Question: which of 12 crystals that contain lithium reaches a Fermi velocity of 8.83 ×10⁵ m/s, within 0.30 ×10⁵ m/s? I answer it one calculation at a time, with PBE+D3(BJ) in CP2K 2026.2.

Each candidate's volume per atom, taken from earlier calculations, is shown below.

```
candidate     structure  volume per atom (Å³)
LiMg          CsCl type                19.141
LiAg2            P6/mmm                17.003
LiMgSn     half-Heusler                21.586
LiBTe2             P3m1                22.569
LiZn              Fd-3m                13.548
Ca2LiGa         Heusler                25.141
Ca2LiTl         Heusler                27.453
LiCd2            P6/mmm                20.054
LiZn2            P6/mmm                14.254
Li3Ag             Fm-3m                15.398
LiPb          CsCl type                21.648
Ca2LiIn         Heusler                27.594
```

I rely on a trend seen in earlier results for crystals that contain lithium: a larger volume per atom usually means a lower Fermi velocity.

1. First candidate: LiBTe2. Result: 3.77 ×10⁵ m/s.
2. That is below the target. Next is Li3Ag, with a smaller volume per atom of 15.398 Å³. Result: 7.76 ×10⁵ m/s.
3. Too low a result was obtained, and the next candidate, LiZn2, was picked for its smaller volume per atom of 14.254 Å³. Its result is 10.61 ×10⁵ m/s.

I made three runs in total and found nothing. Judging by those results and the search rule, the wanted volume per atom lies between 14.254 Å³ and 15.398 Å³. I have no untried candidate there. The closest I got was 7.76 ×10⁵ m/s, for Li3Ag.